At which biaxial strain in the (0001) plane does the mean nearest-neighbour distance of Mn2P2Se3S3 (R3) come to 2.2305 Å, within 0.0006 Å? The question is addressed by calculations with rev-vdW-DF2, carried out in VASP. Calculations are available only at -0.5, 0, +0.5 and +1 %, so the question can be answered only for these settings.

Starting at +0.5 %, the calculation returns 2.2267 Å. As the result is too low and stretching a crystal usually moves its atoms apart, the search moves to +1 %. That run gives 2.2304 Å. After two runs, the setting +1 % yields 2.2304 Å, which meets the target of 2.2305 Å.